# Finding a match for a specified formation energy among crystals of space group P6_3/mmc

To find a crystal among 9 crystals of space group P6_3/mmc whose formation energy equals 0.386 eV/atom within 0.040 eV/atom, we calculated the formation energy candidate by candidate using r2SCAN+rVV10 in the unnamed code. The following table gives, for each candidate, the volume per atom known from earlier calculations.

```
candidate  volume per atom (Å³)
ScGa3C3                    12.0
TaPd3                      15.1
TaRu3                      14.4
SnSe2                      24.7
ScIn3C3                    15.3
TaNi3                      11.9
ScTl3C3                    16.8
ScAl3C3                    11.5
TaIr3                      14.7
```

Since earlier results for crystals of space group P6_3/mmc show that a higher formation energy is mostly found where the volume per atom is larger, the search was directed accordingly.

The search started with ScAl3C3, whose formation energy comes out as −0.542 eV/atom.

The value falls short of the target, and we therefore selected ScIn3C3, whose volume per atom of 15.3 Å³ is larger. Its calculation gives 0.383 eV/atom.

This candidate is accordingly the crystal in question, which brought the search to an end.